Tuning Si (diamond) to a set mean nearest-neighbour distance through the strain along [111] under uniaxial stress

Target: a mean nearest-neighbour distance of 2.368 Å for Si (diamond), within 0.001 Å. The strain along [111] under uniaxial stress is varied. Runs use PBE in ABINIT 10.8.3. Runs are available only at -1.6, -0.8, 0, +0.8 and +1.6 %.

Starting at -0.8 % gives 2.357 Å. The value so far is too low. Since stretching a crystal usually moves its atoms apart, the next setting is +0.8 %. It gives 2.370 Å. The results at -0.8 % and +0.8 % bracket the target. The next run is at 0 %, which lies between. Result: 2.368 Å. This meets the target of 2.368 Å. No further runs.